Finding a crystal with a chosen mean nearest-neighbour distance among crystals of space group R3m

Among 10 crystals of space group R3m, we want one whose mean nearest-neighbour distance comes to 2.455 Å, within 0.030 Å. The calculations use PBE in VASP 6.6.1, one candidate at a time. For every candidate, the mean atomic mass is known in advance:

```
candidate   mean atomic mass (u)
MgAlGaSe4                  62.41
Ga5AsP4                    54.74
Zn6PbS7                    58.85
Al5As2PN2                  34.37
PbCO3                      53.44
ZrHfW3Mo                  152.86
Ga2In2Sb3P                 95.67
Mg2ZnCdTe4                 92.10
Mg6HgTe7                   88.54
InAlSb2                    96.33
```

For crystals of space group R3m, a higher mean atomic mass mostly goes with a larger mean nearest-neighbour distance, as earlier results show. That helps us decide which candidate to try.

We begin with Mg2ZnCdTe4, and the result is 2.773 Å. To bring the value down, we go to a crystal with a lower mean atomic mass: MgAlGaSe4, at 62.41 u. This gives 2.502 Å. The linear estimate from the last two results is a mean atomic mass of about 57.26 u. Among those left, Zn6PbS7 is nearest at 58.85 u, and its result is 2.391 Å. This search ends without finding the crystal we wanted. According to the results so far and the rule we used to choose candidates, its mean atomic mass should lie between 58.85 u and 62.41 u. None of the untried candidates has a mean atomic mass in that range. Over all three runs, the closest result was the one for MgAlGaSe4, at 2.502 Å.